## Matching a target mean nearest-neighbour distance among crystals that contain nitrogen

Calculations with PBEsol in VASP 6.6.1 were made for one candidate after another, to find among 11 crystals that contain nitrogen one with a mean nearest-neighbour distance of 1.705 Å within 0.020 Å. Each candidate was listed with its mean atomic mass, which was known beforehand.

| candidate | structure | mean atomic mass (u) |
|---|---|---|
| ScTaNO | P-6m2 | 64 |
| AlGa2N3 | C2/c | 35 |
| Zr3CN | R32 | 60 |
| ZrHfN2 | R-3m | 74 |
| TiSi2GeN4O2 | P1 | 26 |
| AlGaIn2AsN3 | Amm2 | 55 |
| Al2Ga4PN5 | P1 | 36 |
| Zr3Hf2C2N3 | Immm | 70 |
| GaB2N3 | Imm2 | 22 |
| TaWN2 | Amm2 | 98 |
| ZrHf3CN3 | Pm | 85 |

In earlier results for crystals that contain nitrogen, those with a higher mean atomic mass had mostly shown a larger mean nearest-neighbour distance. The candidates were selected on this basis.

The first candidate was ZrHfN2, with a mean nearest-neighbour distance of 2.246 Å.

A result that high called for a lower mean atomic mass. The next candidate, GaB2N3, with a mean atomic mass of 22 u, gave 1.621 Å.

Following a straight line through the two latest results, the target lay at a mean atomic mass of about 29 u. TiSi2GeN4O2, at 26 u, was the nearest of those left and gave 1.717 Å.

This was the crystal that had been looked for, and the search ended.